At which biaxial strain in the (0001) plane does the density of SrCu2As2 (P-3m1) come to 5.804 g/cm³, within 0.008 g/cm³? This is answered with r2SCAN in VASP. The available runs are limited to -2.4, -1.2, 0, +1.2 and +2.4 %.

The first setting is +2.4 %. It gives 5.790 g/cm³.

The result so far is too low. Since stretching a crystal usually lowers its density, the next setting is 0 %. It gives 5.871 g/cm³.

The runs at 0 % and +2.4 % lie on either side of the target. The next one is at +1.2 %, between them. The result is 5.809 g/cm³.

With this, the target is reached. Three runs were needed in total.